Calculations with PBEsol in VASP are used to find at which biaxial strain in the (001) plane the band gap of SiGe2SnO8 (C2/m) comes to 1.668 eV, within 0.020 eV. Runs are possible only at -1, -0.5, 0, +0.5 and +1 %.

The search begins at +0.5 %, which gives 1.747 eV. The result exceeds the target. With one point the direction is unknown, so we try -0.5 %, which gives 1.914 eV. A straight line through the last two runs reaches the target at about +0.97 %. The nearest available setting is +1 %. It gives 1.668 eV. This is within the tolerance, so the search ends.